Density of Ni4SiGe3 (Cm) as a function of strain along [100] under uniaxial stress

Which strain along [100] under uniaxial stress gives Ni4SiGe3 (Cm) a density of 7.54 g/cm³, to within 0.01 g/cm³? Calculations with PET-OMat-S in UPET 0.3.1 are used to find out. Consider only -2.4, -1.6, -0.8 and 0 %, since runs at any other setting are not possible here.

A first calculation at 0 % gives 7.49 g/cm³. With the value too low, the next setting is chosen on the side indicated by the fact that stretching a crystal usually lowers its density. This is -0.8 %, and the result is 7.52 g/cm³.

A straight line through the last two runs reaches the target at about -1.33 %. The nearest available setting is -1.6 %, which gives 7.54 g/cm³. The result is within the tolerance of the target value, so no further run is needed. The search took three runs.